At what pressure does the effective hole mass of KBr (rock salt) come to 1.09 mₑ (within 0.02 mₑ)? To find out, we ran PBE+D3(BJ) calculations in ABINIT 10.8.3. The available settings are 0, 1, 2 and 4 GPa, and no others can be run.

The first result, at 0 GPa, is 1.32 mₑ.
With the first run at one end of the range and its value too high, the remaining choices all lie on one side. Running 2 GPa gives 1.15 mₑ.
The last step went the right way but not far enough, so we go further, to 4 GPa. It gives 1.05 mₑ.
Neither 2 GPa nor 4 GPa gets within the tolerance, even though the target of 1.09 mₑ lies between their results and no other setting sits between them. 4 GPa comes closest with 1.05 mₑ. Drawing a straight line between the two results gives about 3.2 GPa for the target.